We look for the biaxial strain in its plane that gives MgCdCl4 (single layer) an electron affinity of 4.05 eV, within 0.01 eV, using PBE calculations in Quantum ESPRESSO. The available runs cover 0, +0.8, +1.6 and +3.2 % and nothing in between.

We start at 0 % and obtain 3.85 eV. With the first run at an extreme setting already falling short, the search can move in one direction only. It continues with +0.8 % and obtains 3.90 eV.

A linear estimate based on the last two runs lands at about +3.20 %, so the next run uses +3.2 %, the nearest available setting. It gives 4.05 eV. This result falls inside the tolerance, and the search stops here.